Using the unnamed code with r2SCAN, we look for the pressure at which the refractive index of ScInW2O8 (P-3m1) comes to 1.982, to within 0.007. At settings other than 0, 2, 4, 6 and 8 GPa, no runs can be done.

The search begins at 0 GPa, with a result of 1.850. Starting from an extreme setting gave a value that was too low. That leaves settings on one side only, and 2 GPa comes next, with a result of 1.892. A straight line through the last two runs reaches the target at about 6.3 GPa. The nearest available setting, 6 GPa, gives 1.955. By a linear estimate, the target lies at about 7.7 GPa. Running at the nearest setting, 8 GPa, yields 1.983. This falls within the tolerance, so the search for 1.982 ends with four runs.